The minimum direct gap is to be calculated with optB88-vdW in CP2K 2026.2, one crystal at a time, until one of 15 crystals that contain caesium is found with a value of 4.9 eV, within 0.1 eV. The formation energy of each candidate is known from earlier calculations and is listed in the table below.

| candidate | structure | formation energy (eV/atom) |
|---|---|---|
| CsLuCdSe3 | Cmcm | -1.398 |
| CsI3 | Pnma | -1.292 |
| Cs2AgSbCl6 | Fm-3m | -1.554 |
| CsKHCl | P4mm | -1.132 |
| CsBiS2 | R-3m | -0.945 |
| Cs2AuSbCl6 | Fm-3m | -1.423 |
| CsNaYTlCl6 | F-43m | -2.212 |
| Cs3BrCl2 | P-3m1 | -2.229 |
| CsLuCdTe3 | Cmcm | -1.107 |
| CsLaS2 | R-3m | -2.137 |
| CsSnCl3 | cubic perovskite | -1.671 |
| CsPbI2Br | Pmmm | -1.453 |
| CsGeI2Br | Pmmm | -1.271 |
| CsLuS2 | R-3m | -2.100 |
| Cs2LiYCl6 | Fm-3m | -2.475 |

For crystals that contain caesium, earlier results suggest that the formation energy and the minimum direct gap mostly move in opposite directions. Candidates with a higher formation energy are therefore expected to have a smaller minimum direct gap.

Starting with CsLuCdTe3, the calculated minimum direct gap is 1.5 eV.

Because the last result falls short of the target, Cs2LiYCl6 is taken next for its lower formation energy of -2.475 eV/atom. Its result is 4.9 eV.

With this the search is complete. This crystal meets the target of 4.9 eV within the tolerance.